The task is to find a crystal among 10 crystals of two elements whose band gap is 1.04 eV. A deviation of 0.10 eV is allowed. We calculate one candidate after another with HSE06 in VASP 6.6.1. These calculations start from structures relaxed with r2SCAN.

The table below lists the candidates with their known mean atomic mass.

| candidate | structure | mean atomic mass (u) |
|---|---|---|
| Pd3Sn | Fm-3m | 109 |
| Si7Ge | P-43m | 34 |
| BSb | zinc blende | 66 |
| ZnO | P4_2/mnm | 41 |
| AuSn4 | I4_1/a | 134 |
| TiAu | CsCl type | 122 |
| Ca2Pb | antifluorite | 96 |
| AlN | zinc blende | 20 |
| AlSe | Pnnm | 53 |
| CdSb | Pbca | 117 |

Among crystals of two elements, a higher mean atomic mass mostly goes with a smaller band gap. This is known from earlier results. It guides the choice of candidates.

First comes Pd3Sn. The calculated band gap is 0.00 eV. The result is below the target. The next candidate should have a lower mean atomic mass. We take BSb, whose mean atomic mass is 66 u. It gives 1.28 eV. Too high. We move to a higher mean atomic mass and choose Ca2Pb (96 u). The result is 0.98 eV. The tolerance is met. We have found the crystal we were looking for.